# In2AsP (P3m1): mean nearest-neighbour distance against share of In replaced by Ga

Which share of In replaced by Ga brings the mean nearest-neighbour distance of In2AsP (P3m1) to 2.62 Å, within 0.01 Å? PBE calculations in CP2K 2026.2 give the answer. Settings are limited to 0, 16.7, 66.7, 83.3 and 100 %.

At 66.7 %, the first run gives 2.46 Å. The result is too low. To find the direction, a second run is made at 0 %, which gives 2.62 Å. The result is within tolerance, which ends the search after two runs.